Selecting one of the films with (11-20) faces that contain phosphorus by its electron affinity

Among 11 films with (11-20) faces that contain phosphorus, we look for one with an electron affinity of 4.556 eV within 0.040 eV. The electron affinity is calculated for one candidate at a time with PBEsol in VASP.

Previous calculations give the band gap of all candidates. They are shown in the following table.

| candidate | crystal structure | film | band gap (eV) |
|---|---|---|---|
| Al2GaAsP2(11-20) | P3m1 | 3.9 Å | 1.9 |
| SrCd2SbP(11-20) | P3m1 | 4.5 Å | 1.1 |
| In5SbAs3P(11-20) | R3m | 6.5 Å | 0.4 |
| Al2PN(11-20) | R3m | 8.7 Å | 0.6 |
| Mg2PCl(11-20) | P-6m2 | 13.4 Å | 1.4 |
| Al2AsP(11-20) | R3m | 17.7 Å | 0.9 |
| Al2GaInP4(11-20) | R3m | 7.9 Å | 1.3 |
| Ga2InSbP2(11-20) | P3m1 | 4.1 Å | 1.6 |
| GaIn4As3P2(11-20) | R3m | 4.2 Å | 1.6 |
| Al4SbAs2P(11-20) | R3m | 10.2 Å | 0.4 |
| MgZnBeP2(11-20) | – | 8 Å, Be at the surface | 1.2 |

Earlier results are available for films with (11-20) faces that contain phosphorus. They show that the electron affinity mostly falls as the band gap rises, so a larger band gap points to a smaller electron affinity. This guides the selection. For Mg2PCl(11-20), the first candidate, the electron affinity is 3.539 eV. Since the value is too low, In5SbAs3P(11-20) is taken next for its smaller band gap of 0.4 eV. The result is 4.559 eV. This value is within the tolerance. The search ends with this crystal, after two runs.